Determination of the biaxial strain in the (001) plane that yields a target mean nearest-neighbour distance in Sr2TiNbO6 (P4/mmm)

The question addressed here is at which biaxial strain in the (001) plane the mean nearest-neighbour distance of Sr2TiNbO6 (P4/mmm) reaches 2.1198 Å, within 0.0010 Å. It is answered by MACE-MPA-0 calculations in MACE. Only the settings -3, -2, -1 and 0 % are accessible to the calculations.

The first run, at 0 %, gives 2.1462 Å. The current value is too high. It is known that stretching a crystal usually moves its atoms apart. The search therefore moves to −1 %, which yields 2.1390 Å.

A straight line through the last two runs reaches the target at about −3.7 %. The nearest available setting, −3 %, gives 2.1194 Å. The target, 2.1198 Å, is thus reached within the tolerance after three runs.